I search for the biaxial strain in its plane that gives CdBr2 (single layer) an electron affinity of 3.849 eV (tolerance 0.009 eV), calculating with PBEsol in the unnamed code. My calculations are restricted to -0.75, 0, +0.75 and +1.5 %, so the answer has to come from those runs.

Starting point: +0.75 %, giving 3.908 eV. The value is above the target, but one point is not enough to know which way to go. At -0.75 % I get 3.796 eV.

A straight line through the last two runs reaches the target at about -0.04 %. The nearest available setting is 0 %, which gives 3.853 eV. The result matches the target of 3.849 eV closely enough, so I end the search.